The task is to pick, from 13 crystals that contain magnesium, the one whose band gap is 2.2 eV within 0.1 eV. We work through the candidates one by one, using PBEsol in FLEUR. Before these calculations, the crystal structures had been relaxed with a different method, r2SCAN. Before starting, it helps to list what we already know: the mean atomic mass of every candidate.

| candidate | structure | mean atomic mass (u) |
|---|---|---|
| Mg2AlAgS4 | I-42m | 39.0 |
| MgSiO3 | R3c | 20.1 |
| MgHgPb2As4 | I-4 | 117.4 |
| Mg4PbAs2P2 | P4/mmm | 57.4 |
| MgGa2C2 | P-6m2 | 37.6 |
| MgSnO3 | R-3 | 38.2 |
| Mg4Te3Se | Pm-3m | 69.9 |
| MgZnGaAgS4 | I-4 | 49.4 |
| MgZrN2 | P3m1 | 35.9 |
| CaMgSe2 | P4/mmm | 55.6 |
| Mg4PbBi2P2 | P4/mmm | 87.1 |
| MgTiN2 | P3m1 | 25.0 |
| MgS | NiAs type | 28.2 |

When we look at earlier results for crystals that contain magnesium, a higher mean atomic mass tends to go with a smaller band gap. That gives us a sensible way to choose.

To begin, we take MgSnO3, which gives 2.8 eV.

To bring the value down toward the target, we try MgZnGaAgS4, with a higher mean atomic mass of 49.4 u. The result is 1.8 eV.

If the mean atomic mass and the result were linked by a straight line, the target would sit at about 44.9 u. We choose Mg2AlAgS4, whose mean atomic mass of 39.0 u is closest, and get 2.3 eV.

This lies within the tolerance, so the search ends with this crystal.